## Tuning the density of Ti2AlN (P6_3/mmc) by adjusting the pressure

The aim here is to find the pressure at which Ti2AlN (P6_3/mmc) has a density of 4.64 g/cm³, give or take 0.02 g/cm³, using calculations with PBEsol in the unnamed code. Any answer has to come from a short list, since runs are available at 0, 5, 10 and 15 GPa and nowhere in between.

The opening run is made at 5 GPa and returns 4.54 g/cm³. So far the value is too low. Since pressure raises the density, the next setting to try is 15 GPa, which gives 4.76 g/cm³. If the last two results are joined by a straight line, the target lies at about 9.5 GPa. The nearest setting available, 10 GPa, gives 4.65 g/cm³. The result is within the tolerance, so the search finishes after three runs.

Here, for completeness, are all the calculations in the order they were done.

| pressure (GPa) | density (g/cm³) |
|---|---|
| 5 | 4.54 |
| 15 | 4.76 |
| 10 | 4.65 |